**Finding the pressure that gives Cs2PbCl6 (Fm-3m) the wanted band gap**

I want to know at what pressure the band gap of Cs2PbCl6 (Fm-3m) comes to 1.159 eV, within 0.030 eV, and I determine this from PBE calculations run in Quantum ESPRESSO. For this check, calculations are possible at 0, 1.5, 3 and 6 GPa only, and I cannot add intermediate settings.

Starting point: 0 GPa, with a result of 1.345 eV. The first run was at the end of the setting range, and its value was too high. With only one direction left, I moved to 1.5 GPa, which gave 1.138 eV. That is within tolerance, so I stopped there. Exactly 1.159 eV would need about 1.35 GPa, interpolated between the runs.